The target is a formation energy of -0.571 eV/atom, within 0.060 eV/atom. The candidates are 13 crystals that contain silicon. Each run uses r2SCAN in GPAW on one candidate.

Previous calculations provide the volume per atom of all candidates. The table below lists them.

```
candidate              volume per atom (Å³)
SiGe5P8 (Pm)                         22.906
Zr3Hf2Ti3Si8 (Pmm2)                  16.845
SiGe2Sn (Pmm2)                       24.947
ZrHfSiN3 (P3m1)                      10.500
SiSn (zinc blende)                   27.202
TaSiC2 (P-4m2)                       12.379
Ti3NbSi2Ge2 (Pmmm)                   15.566
Ti5SiN8 (F-43m)                      10.419
VW2Si4Ge2 (C2/m)                     13.765
Mg2SiGeP4 (I-4)                      21.499
Hf5SiN8 (F-43m)                      12.398
HfSi5Ge6 (Cm)                        21.218
TiCoSi (half-Heusler)                14.203
```

Within crystals that contain silicon, the formation energy is mostly higher where the volume per atom is larger. This rule from earlier results directs the search. The search starts with Hf5SiN8. The result is -1.624 eV/atom. This is below the target. The next crystal is Mg2SiGeP4, whose volume per atom of 21.499 Å³ is larger. It gives -0.468 eV/atom. The last two results define a straight line. It reaches the target at a volume per atom of about 20.688 Å³. HfSi5Ge6 is nearest among those left, at 21.218 Å³, and it gives 0.137 eV/atom. For HfSi5Ge6, the value went the wrong way. The volume per atom alone does not decide the outcome. The search continues. Since the result lies above the target, TiCoSi comes next, with a smaller volume per atom of 14.203 Å³. Its value is -0.539 eV/atom. The tolerance is met. The search ends after four runs.